Finding the biaxial strain in the (0001) plane that gives KSrCO3F (P-6m2) the wanted density

For KSrCO3F (P-6m2), which biaxial strain in the (0001) plane gives a density of 2.910 g/cm³ within 0.009 g/cm³? Calculations with PBE in VASP answer this. We can run at -2, -1, 0, +1 and +2 % and at no other setting.

Run 1 at +2 % gives 2.823 g/cm³. It is known that stretching a crystal usually lowers its density. The value is too low, so +1 % is the next setting. It gives 2.869 g/cm³. By a straight line through the last two results, the target lies at about +0.1 %. Closest setting: 0 %. It gives 2.916 g/cm³. The result is close enough to 2.910 g/cm³. The search ends here, after three runs.